Among 15 crystals of space group P6_3/mcm, the one with a density of 6.404 g/cm³, within 0.200 g/cm³, was sought by calculating one candidate after another with PBE in VASP.

The candidates are listed below together with their mean atomic mass, known in advance.

```
candidate  mean atomic mass (u)
Si3F                       25.8
B3O                        12.1
SiC5                       14.7
Ba                        137.3
C3N                        12.5
TiTl2Te3                  139.9
AlH7                        4.3
Zr3H                       68.7
Mg3H                       18.5
Mg3C                       21.2
SrLi3                      27.1
Al3N                       23.7
Ti5Si3                     40.4
Cd3O                       88.3
Ta5Ga3                    139.2
```

For crystals of space group P6_3/mcm, previous results indicate that the density is mostly higher when the mean atomic mass is higher, and the search made use of this.

Mg3C is taken first, and its density comes to 1.917 g/cm³. As the result falls short of the target, Zr3H, with a higher mean atomic mass of 68.7 u, is calculated next and gives 6.381 g/cm³. This crystal meets the target within the tolerance and ends the search.